The task is to find, among 12 crystals of three elements, a crystal with an electronic permittivity of 2.470, within 0.100. Candidates are calculated one after another with PBEsol in the unnamed plane-wave code.

The table below lists the band gap of every candidate, taken from earlier calculations.

| candidate | structure | band gap (eV) |
|---|---|---|
| MgSiN2 | R-3m | 4.270 |
| Be4SO3 | P-43m | 2.444 |
| TaBiO4 | P2/c | 2.776 |
| ZrGeO4 | I4_1/amd | 4.268 |
| ScBN2 | P3m1 | 1.528 |
| GeSn3S8 | C2 | 1.859 |
| K4BrCl3 | Pm-3m | 4.853 |
| CrPb2O5 | C2/m | 1.598 |
| CaSeO4 | Cmcm | 3.717 |
| HfSn3O8 | P2 | 2.243 |
| KLiSe | P4/nmm | 2.588 |
| MgSnO3 | Cmcm | 1.989 |

The choice is guided by earlier results for crystals of three elements, which show that those with a larger band gap mostly have a lower electronic permittivity. The first candidate is CaSeO4, and its electronic permittivity comes out as 3.053. Too high. We move to a larger band gap and take ZrGeO4, whose band gap is 4.268 eV. The result is 4.541. The result for ZrGeO4 moved away from the target, against the rule of thumb, so the band gap is not all that counts. The search continues. Since the value lies above the target, K4BrCl3 follows, with its larger band gap of 4.853 eV. It yields 2.438. With this value the target of 2.470 is met within the tolerance, and this crystal is taken as the one sought.